### Adjusting strain along [0001] under uniaxial stress to reach a target density in BiFeO3 (R3c)

This search looks for the strain along [0001] under uniaxial stress that brings the density of BiFeO3 (R3c) to 8.359 g/cm³ within 0.005 g/cm³. All runs use r2SCAN in the unnamed plane-wave code. The available settings are -1.5, -1, -0.5 and 0 %, and runs at settings in between are not possible.

The first run, at 0 %, gives 8.347 g/cm³. The value so far is too low. Because stretching a crystal usually lowers its density, the next run uses -0.5 %, which gives 8.373 g/cm³. Neither -0.5 % nor 0 % is close enough, although these neighbouring settings give results on either side of 8.359 g/cm³. Of the two, 0 % is closer, at 8.347 g/cm³. A linear estimate between them reaches the target at roughly -0.23 %.